Exercise: which of 10 crystals that contain sodium has a maximum zone-centre phonon frequency without LO shift of 200.8 cm⁻¹, within 30.0 cm⁻¹? The maximum zone-centre phonon frequency without LO shift is calculated with LDA in Quantum ESPRESSO, one candidate at a time. Each candidate's mean nearest-neighbour distance is known from earlier calculations and is shown in the table.

```
candidate             mean nearest-neighbour distance (Å)
KNaH2 (P4/mmm)                                      2.572
NaBrF (I4/mmm)                                      2.257
Na3LiS4 (P-3m1)                                     2.463
NaTaSO2 (P4/mmm)                                    2.209
NaAu3S2 (Fd-3m)                                     2.473
Na2Se (antifluorite)                                2.880
Na3ClO (Pm-3m)                                      2.378
K3NaS2 (Fd-3m)                                      3.032
BaNaZrTaO6 (F-43m)                                  2.154
NaBr2F (P4/mmm)                                     2.391
```

Earlier results for crystals that contain sodium show that those with a larger mean nearest-neighbour distance mostly have a lower maximum zone-centre phonon frequency without LO shift. We use this to choose the next candidate.

The search begins with NaAu3S2, which gives 334.2 cm⁻¹. The value is above the target. The next candidate should have a larger mean nearest-neighbour distance. We take KNaH2, whose mean nearest-neighbour distance is 2.572 Å. The result is 855.7 cm⁻¹. The value for KNaH2 went away from the target. The mean nearest-neighbour distance is clearly not the only factor. The search continues. We are too high. A crystal with a larger mean nearest-neighbour distance should help. K3NaS2 has 3.032 Å and gives 214.6 cm⁻¹. The search ends here, since this crystal is the one we looked for.